Searching over pressure for a target volume per atom in TaNbSe3 (P2_1/m)

Using PET-MAD-S 1.6 in UPET, I searched for the pressure that brings the volume per atom of TaNbSe3 (P2_1/m) to 20.4 Å³, within 0.1 Å³. The available settings are 0, 2, 4 and 6 GPa. No runs are possible between or beyond these values.

My first run was at 0 GPa. It gave 20.7 Å³.

The current value is too high. Pressure lowers the volume per atom, so I chose 2 GPa as the next setting. It gave 20.2 Å³.

This search ended without a match. 0 GPa and 2 GPa are next to each other among the available settings, and their results enclose 20.4 Å³, yet both fall outside the tolerance. I record 2 GPa as the closest, with 20.2 Å³. Interpolating linearly between them puts the target at about 1.2 GPa.